**Screening crystals of two elements for a desired volume per atom**

Which of 11 crystals of two elements has a volume per atom of 16.350 Å³, within a tolerance of 0.400 Å³? To answer this, the volume per atom of individual candidates is calculated in turn with MACE-MPA-0 in MACE. Each candidate is listed below together with its mean atomic mass, which is already known.

| candidate | structure | mean atomic mass (u) |
|---|---|---|
| La4Rh3 | I-43d | 123.5 |
| ZrZn3 | P6_3/mmc | 71.8 |
| NiCu | P4/nmm | 61.1 |
| AuMo | CsCl type | 146.5 |
| Li3Ta | Cu3Au type | 50.4 |
| TiTe | NiAs type | 87.7 |
| Zr3Zn | P6_3/mmc | 84.8 |
| CoSi | CsCl type | 43.5 |
| HfH2 | fluorite | 60.2 |
| FeNi | P4/nmm | 57.3 |
| Si3C2 | Imm2 | 21.7 |

Earlier results for crystals of two elements show that those with a higher mean atomic mass mostly also have a larger volume per atom. This tendency guides the choice of candidates here.

As the first candidate, CoSi is calculated, yielding a volume per atom of 10.405 Å³. Since the result falls short of the target, the next candidate is chosen with a higher mean atomic mass. This is Zr3Zn, with a mean atomic mass of 84.8 u, and its calculation yields 20.556 Å³. A straight line through the last two results places the target at a mean atomic mass of about 67.7 u. Of the remaining candidates, ZrZn3 comes nearest, with 71.8 u, and it gives 16.551 Å³. As this value is within the tolerance of the target, the search is concluded, and this crystal is the one sought.